For TaS2 (single layer), which share of Ta replaced by Nb gives a work function of 6.04 eV within 0.01 eV? Calculations with PBEsol in CP2K answer this. Structures were not relaxed in these runs. They had been relaxed earlier with r2SCAN. Runs are possible at 0, 25, 50, 75 and 100 % only.

At 50 %, the first calculation gives 6.13 eV.

Above target. We try 0 % to learn which way to move. It gives 6.04 eV. This is within the tolerance. The search ends after two runs.